The goal is an electron affinity of 4.722 eV, within 0.040 eV. The candidates are 11 sheets that contain selenium. We calculate them one after the other with rev-vdW-DF2, using Quantum ESPRESSO.

The table below shows the band gap for each candidate. These values come from earlier calculations.

| candidate | form | band gap (eV) |
|---|---|---|
| PtSe2 | 2 layers | 0.302 |
| Ge6Sn2Se5S3 | single layer | 1.084 |
| Sb4Te5Se | 2 layers | 0.344 |
| Ga2Se5 | single layer | 1.399 |
| PtSnP2Se6 | 2 layers | 0.812 |
| Ge2Bi2Se5 | single layer | 0.719 |
| PtSeS | 2 layers | 0.528 |
| PdSeO3 | single layer | 1.091 |
| Mg2Al2Se5 | 2 layers | 1.287 |
| Sb4Te3Se3 | single layer | 0.297 |
| Bi2Se3 | 2 layers | 0.505 |

Among sheets that contain selenium, the electron affinity is mostly smaller where the band gap is larger. This is known from earlier results. We choose candidates with it in mind.

1. Candidate 1 is PdSeO3. We get an electron affinity of 4.293 eV.
2. The result is too low, so we go to a smaller band gap. The next candidate is PtSnP2Se6 (band gap 0.812 eV). We get 4.747 eV.

This is the crystal we were looking for.